Using r2SCAN in VASP, I vary the share of Zr replaced by Hf until the mean nearest-neighbour distance of ZrSnS4 (Imma) is 2.5510 Å to within 0.0002 Å. I can only run the calculations at 0, 25, 50, 75 and 100 %.

Run 1 at 0 %: 2.5630 Å. My starting point was already at the end of the range, and the result there was too high. That leaves only one direction to go, so the next run was 25 %, which gave 2.5572 Å. Drawing a straight line through the last two points puts the target near 52 %. At 50 %, the nearest available, the result is 2.5521 Å. Still short of the target after a step the right way. I tried 75 %, further on: 2.5509 Å. This is within tolerance, so the search ends after four runs.